# Candidates for a target ionisation energy among films that contain hafnium

Candidates: 16 films that contain hafnium. The ionisation energy of each is calculated in turn with r2SCAN in the unnamed code until one reaches 7.80 eV within 0.20 eV. Before these calculations, all structures had been relaxed with PBEsol. Candidate band gaps from earlier calculations are tabulated below.

| candidate | crystal structure | film | band gap (eV) |
|---|---|---|---|
| Hf3As2S3(10-10) | P-62m | 6.2 Å | 0.173 |
| Hf2TiSi3C6(11-20) | – | 10 Å, Ti at the surface | 0.752 |
| Hf2SO3(001) | – | 10 Å, S at the surface | 3.099 |
| HfTiSe4(010) | Pc | 19.4 Å | 0.453 |
| HfSiO4(100) | Pmn2_1 | 7.5 Å | 4.037 |
| HfTiO4(001) | P2/c | 7.6 Å | 2.767 |
| Sr2ZrHfO6(100) | I4/m | 5.7 Å | 4.230 |
| Hf2VSi3C6(11-20) | – | 10 Å, V at the surface | 0.563 |
| Hf2CoCuGe2(11-20) | R3m | 4.1 Å | 0.211 |
| Hf2SeO3(001) | – | 10 Å, Se at the surface | 2.644 |
| HfSe2(001) | P2_1/c | 6.5 Å | 1.436 |
| HfPtGe2(100) | Pmn2_1 | 3.8 Å | 0.172 |
| HfGeO4(001) | I4_1/a | 10.5 Å | 4.426 |
| HfO2(001) | – | 10 Å, O at the surface | 4.185 |
| HfVO4(100) | P2_1 | 4.8 Å | 0.793 |
| HfSiC2(11-20) | – | 10 Å, Hf at the surface | 1.027 |

Within films that contain hafnium, earlier results link a larger band gap to a higher ionisation energy in most cases. The selection relies on this.

The first candidate is Hf2CoCuGe2(11-20), with an ionisation energy of 4.05 eV.

The last value is too low. Moving to a larger band gap, the next candidate is HfGeO4(001), with 4.426 eV. It gives 7.91 eV.

The target of 7.80 eV is met by this crystal, and the search stops here.